Using PW91 in ABINIT 10.8.3, I went through 11 crystals that contain selenium one at a time to find one with a band gap of 3.2 eV, allowing 0.1 eV. The structures were not relaxed in these runs, as that had already been done with PBE.

I already had the mean atomic mass for all candidates:

| candidate | structure | mean atomic mass (u) |
|---|---|---|
| Mg2Zn3Se5 | R3m | 63.96 |
| ZnCdHgSe3 | P3m1 | 102.55 |
| Ca2WSeO8 | I-4 | 39.25 |
| RbLuSe2 | R-3m | 104.59 |
| CaSeO4 | I4_1/a | 30.51 |
| YbTlSeS | R3m | 122.12 |
| LuTlSeS | R3m | 122.60 |
| Cd3TeSeS | Imm2 | 95.98 |
| NaBiTeSe | P3m1 | 109.64 |
| Cs2TeSe2 | Cmc2_1 | 110.27 |
| Cd5Te3Se2 | I-4m2 | 110.28 |

In earlier results for crystals that contain selenium, the band gap was mostly smaller when the mean atomic mass was higher, which I used to pick the next candidate. I started with Mg2Zn3Se5, which gave 1.4 eV. Since the value was too low, I went for CaSeO4, with a lower mean atomic mass of 30.51 u. It came out at 3.2 eV. Since that was close enough to 3.2 eV, this crystal was the one sought.